# Finding a target shear modulus among crystals that contain tantalum

Which of 8 crystals that contain tantalum has a shear modulus of 44.7 GPa, within 3.0 GPa? We calculate the shear modulus with optB88-vdW in CP2K, one candidate at a time.

Earlier calculations give the volume per atom of each candidate:

```
candidate           volume per atom (Å³)
LiTaSe2 (P6_3/mmc)                18.352
TaReS4 (P-6m2)                    18.780
TaP (rock salt)                   16.308
TaN (rock salt)                   10.666
LiTaTe2 (P6_3/mmc)                23.200
TaVC2 (P4/mmm)                    10.261
TaAs (rock salt)                  18.450
TaAs (I4_1md)                     17.804
```

The choice follows a trend seen in earlier results for crystals that contain tantalum. Those with a larger volume per atom mostly have a lower shear modulus.

Our first choice, TaReS4, yields 25.8 GPa. Too low. A smaller volume per atom should help, so we try TaAs (I4_1md) (17.804 Å³) and get 88.7 GPa. A linear estimate from the last two results points to a volume per atom of about 18.487 Å³. We take TaAs (rock salt), at 18.450 Å³ the closest remaining candidate, and obtain 46.7 GPa. The result lies within the tolerance of the target, which makes this the crystal we seek.